For La2WS6 (R-3), the pressure was sought at which the volume per atom equalled 21.4 Å³ to within 0.1 Å³. The runs used optB88-vdW in CP2K. The set of settings at which runs could be made was restricted to 0, 1.5, 3 and 4.5 GPa.

The first run, at 0 GPa, gave 22.3 Å³. Because pressure lowers the volume per atom, a result that was too high indicated which side to search next. The workflow ran 1.5 GPa and obtained 21.8 Å³. A straight line through the last two runs reached the target at about 2.7 GPa. The nearest setting available was 3 GPa, which gave 21.4 Å³. This was within the tolerance of the target, and the search ended after three runs.